This search goes through 14 point defects in crystals that contain aluminium looking for a substitution energy of 7.373 eV, within 0.300 eV. We run SevenNet-0+D3(BJ) in SevenNet on one candidate at a time.

We already have the change in volume per atom for all candidates from earlier work, as follows.

| candidate | crystal structure | defect | change in volume (%) |
|---|---|---|---|
| Al3Ga2InN6 | P3m1 | Zn-doped, cell of 36 atoms | 1.279 |
| Na7Al3O8 | P-1 | Si-doped, cell of 36 atoms | 0.221 |
| ScAl2InO6 | P-3m1 | Ge-doped, cell of 30 atoms | 1.582 |
| Al5GaN6 | P31m | Si-doped, cell of 36 atoms | 5.099 |
| ScAlInN3 | P3m1 | O-doped, cell of 48 atoms | -0.515 |
| Al2O3 | R-3c | F-doped, cell of 40 atoms | 1.507 |
| Al4Ga4Sb5As3 | Cm | P-doped, cell of 32 atoms | -2.523 |
| AlBiO3 | R3c | Hg-doped, cell of 40 atoms | 3.911 |
| Al6Sb2As3P | Cm | S-doped, cell of 24 atoms | -1.664 |
| AlGaIn2N4 | I-4 | Sn-doped, cell of 32 atoms | -0.175 |
| AlGa3P2N2 | P3m1 | Se-doped, cell of 32 atoms | 6.240 |
| AlGaIn2P4 | P3m1 | Sn-doped, cell of 32 atoms | 1.475 |
| LaSc2AlO6 | R3 | Ga-doped, cell of 40 atoms | 0.777 |
| Sc4AlN5 | R-3m | Si-doped, cell of 40 atoms | 3.765 |

We lean on earlier results for point defects in crystals that contain aluminium, in which a larger change in volume per atom mostly goes together with a higher substitution energy. Starting with Sn-doped AlGaIn2N4, we get a substitution energy of -0.183 eV. That is too low, so we moved to a crystal with a larger change in volume per atom: Si-doped Al5GaN6, at 5.099 %. It gives 7.458 eV. This is the one we were looking for, found after two runs.